Selecting from films that contain lead by surface energy

We seek a crystal among 11 films that contain lead with a surface energy of 0.37 J/m², within 0.02 J/m². The surface energy is computed for one candidate at a time. The calculations use LDA in CP2K. The mean nearest-neighbour distance of every candidate is known from earlier calculations. It is shown below.

| candidate | crystal structure | film | mean nearest-neighbour distance (Å) |
|---|---|---|---|
| La3Pb7(010) | Cmmm | 13.0 Å | 3.2973 |
| PbSnS2(110) | P4/mmm | 8.8 Å | 2.7686 |
| SiGePbC(11-20) | P3m1 | 5.7 Å | 2.0372 |
| CdPbSeS(11-20) | R3m | 6.0 Å | 2.5275 |
| SnPb4Se5(010) | R-3m | 4.3 Å | 2.7554 |
| SiGe2Pb(11-20) | P3m1 | 8.3 Å | 2.4304 |
| Pb2SeS(11-20) | R3m | 8.4 Å | 2.7202 |
| SnPbTeS(11-20) | R3m | 8.6 Å | 2.7262 |
| SnPb2S3(001) | Immm | 12.4 Å | 2.6896 |
| Pb4SeS3(10-10) | R-3m | 6.1 Å | 2.6681 |
| PbS(001) | rock salt | 14.6 Å | 2.7757 |

The choice rests on earlier results for films that contain lead. There, a larger mean nearest-neighbour distance mostly comes with a lower surface energy. SnPb4Se5(010) is calculated first. Its surface energy is 0.34 J/m². The result lies below the target. So we move to a smaller mean nearest-neighbour distance. Pb2SeS(11-20), with 2.7202 Å, gives 0.44 J/m². Too high. The next candidate needs a larger mean nearest-neighbour distance. We take SnPbTeS(11-20), at 2.7262 Å. The result is 0.37 J/m². 0.37 J/m² is close enough to 0.37 J/m². So SnPbTeS(11-20) is the answer, found after three runs.